GaInSb2 (Cm): finding the share of In replaced by Al that gives the wanted formation energy

I wanted the share of In replaced by Al at which GaInSb2 (Cm) has a formation energy of -0.1583 eV/atom, to within 0.0020 eV/atom. To find it, I ran MACE-MPA-0 in MACE. I have 0, 25, 50, 75 and 100 % to choose from when setting up runs, and nothing in between.

At 100 % the result is -0.1710 eV/atom. The next run uses 75 % and gives -0.1596 eV/atom. I chose it because the first run, made at the extreme setting, gave a result that was too low, so only settings on one side were left. This lies within the tolerance, which ends the search after two runs.